Among 9 crystals that contain sulfur, which one has a shear modulus close to 26.03 GPa? We accept anything within 0.70 GPa. Each run is a PET-OMat-S calculation in UPET 0.3.1.

The table below lists the volume per atom for each candidate. These values come from earlier calculations.

```
candidate      structure  volume per atom (Å³)
Zn3Hg5SeS7          P3m1                  24.8
ZnHg2Te2S           P3m1                  31.2
Ge3SeS2            P-3m1                  21.0
Cd2HgSeS2           Imm2                  27.6
Sr3Nb2S7            C2/m                  24.0
Pb4TeS3            Pm-3m                  29.4
Ga2CS               P3m1                  16.5
ScTlS2              R-3m                  23.6
Zn3Ga3Sb2AsS3         Cm                  24.2
```

Here is a rule of thumb for crystals that contain sulfur. When the volume per atom is larger, the shear modulus is mostly lower. Earlier results support this, and we use it to choose.

We start with Pb4TeS3. The result is 24.02 GPa. Too low. We move to Zn3Hg5SeS7, whose volume per atom is smaller at 24.8 Å³. That gives 19.28 GPa. That is a step back. Zn3Hg5SeS7 moved away from the target, against the trend. So the volume per atom alone does not decide it. We fell short. So we pick ScTlS2, which has a smaller volume per atom of 23.6 Å³. The result is 28.68 GPa. Fit a line through the two latest results. It suggests a volume per atom of roughly 23.9 Å³. Among the rest, Sr3Nb2S7 is closest with 24.0 Å³. That gives 26.31 GPa. This meets 26.03 GPa within the tolerance. So the search has found its crystal.